# A target defect formation energy: choosing among silicon vacancies

To find which of 12 silicon vacancies has a defect formation energy of 5.8 eV, within 0.2 eV, we run PBEsol calculations in GPAW on one candidate at a time.

The table below lists the outward shift of the neighbours of every candidate, taken from earlier calculations.

| candidate | crystal structure | defect | mean outward shift of neighbours (Å) |
|---|---|---|---|
| Si15C | Amm2 | Si vacancy (site 8 of 11), cell of 31 atoms | 0.16 |
| MoSi2C3 | P3m1 | Si vacancy (site 4 of 4), cell of 47 atoms | 0.17 |
| ZrSiTe | P4/nmm | Si vacancy, cell of 23 atoms | 0.01 |
| Si5Ge2C | Pmm2 | Si vacancy (site 2 of 3), cell of 31 atoms | -0.30 |
| Si4Ge3Sn | P3m1 | Si vacancy (next to 1 Si and 3 Sn), cell of 31 atoms | -0.32 |
| ScNbSi2Te8 | Cm | Si vacancy (next to 1 Sc and 3 Te), cell of 35 atoms | -0.01 |
| Si3Ge2Sn | P3m1 | Si vacancy (next to 1 Si and 3 Sn), cell of 23 atoms | -0.38 |
| W2MoSi6 | C222 | Si vacancy (next to 3 Mo, 5 Si and 2 W), cell of 35 atoms | -0.06 |
| WSiGe | I4mm | Si vacancy, cell of 26 atoms | -0.02 |
| Si4SnC5 | R3m | Si vacancy (site 4 of 4), cell of 39 atoms | 0.27 |
| SiPbC2 | P3m1 | Si vacancy (site 2 of 3), cell of 35 atoms | 0.41 |
| Li2Ga2SiGe | P-4m2 | Si vacancy, cell of 23 atoms | 0.11 |

Earlier results show a rule for silicon vacancies: if the outward shift of the neighbours is larger, the defect formation energy is mostly higher too. The choice follows this rule.

The calculation for the Si vacancy in W2MoSi6, the first candidate, gives 1.4 eV.

Since the value is too low, the next candidate has a larger outward shift of the neighbours: the Si vacancy in SiPbC2 with 0.41 Å, giving 6.3 eV.

Draw a straight line through the last two results: it reaches the target at an outward shift of the neighbours of about 0.36 Å. Among those left, the Si vacancy in Si4SnC5 with 0.27 Å is nearest. Its result is 7.0 eV.

The Si vacancy in Si4SnC5 does not follow the rule of thumb, since its result is further from the target. So outward shift of the neighbours is only a rough guide, and the search continues. Since the value is too high, the next candidate has a smaller outward shift of the neighbours: the Si vacancy in Si15C with 0.16 Å, giving 3.0 eV.

A straight line through the last two results puts the target at an outward shift of the neighbours of about 0.24 Å. Of the crystals left, the Si vacancy in MoSi2C3 (0.17 Å) comes nearest, and it gives 5.8 eV.

That matches 5.8 eV closely enough, and we have found our crystal.